# The density of crystals that contain manganese and a search for a chosen value

I tried to identify which of 13 crystals that contain manganese has a density matching 2.972 g/cm³ within 0.300 g/cm³. For this I ran PET-OMat-S calculations in UPET, one candidate at a time.

The candidates and their known mean atomic mass are given in the following table.

```
candidate      structure  mean atomic mass (u)
MnPd               P-3m1                 80.68
Mn3Al2Co6Sb        P-3m1                 57.84
MnFe4Ni8PdPt2       Fmm2                 77.78
MnFePdSi           F-43m                 61.32
MnPtTe2            P-3m1                126.30
ZrMn4Al8          I4/mmm                 40.53
Mn2FeSn          Heusler                 71.11
V3MnFe4Co4Si4      P-43m                 48.70
Na3MnPCO7         P2_1/m                 21.45
Mn3Pd3AsP2           P-6                 68.99
Mn3CuF8            P-42m                 31.70
MnCu3               Cmmm                 61.39
Li2MnSiO4          I-42m                 20.11
```

For crystals that contain manganese, earlier results suggest that the density is mostly higher when the mean atomic mass is higher. I used this rule to pick candidates.

My first calculation was for Mn3Al2Co6Sb, with a result of 7.878 g/cm³.

The value was too high. I therefore picked Li2MnSiO4, with a lower mean atomic mass of 20.11 u, and got 3.085 g/cm³.

This crystal is the one I was looking for, so the search ended there.